Which of 11 crystals that contain oxygen had a reflectance at 589 nm of 10.5 %, within 0.5 %? We calculated one candidate after another with LAK in VASP. From earlier calculations, the candidates had the following values of band gap:

| candidate | band gap (eV) |
|---|---|
| SiO2 (P3_221) | 6.548 |
| Mg4SeO3 (Pm-3m) | 4.243 |
| ZnSiO3 (R3c) | 4.628 |
| MgSiO3 (Cmcm) | 6.193 |
| ZnGeO3 (R3c) | 2.534 |
| MgO (rock salt) | 5.946 |
| TiO2 (I4_1/amd) | 2.659 |
| SrTiO3 (cubic perovskite) | 2.397 |
| TeO2 (P4_12_12) | 3.552 |
| Mg4Se3O (Pm-3m) | 2.158 |
| W3MoO12 (I4mm) | 0.752 |

We relied on a trend seen earlier for crystals that contain oxygen, where those with a larger band gap mostly had a lower reflectance at 589 nm.

The reflectance at 589 nm of SiO2, the first candidate, was 4.5 %.

The value fell short of the target, so we moved to a smaller band gap and took Mg4SeO3 (4.243 eV), which gave 10.4 %.

This was the crystal being looked for, and the search ended there.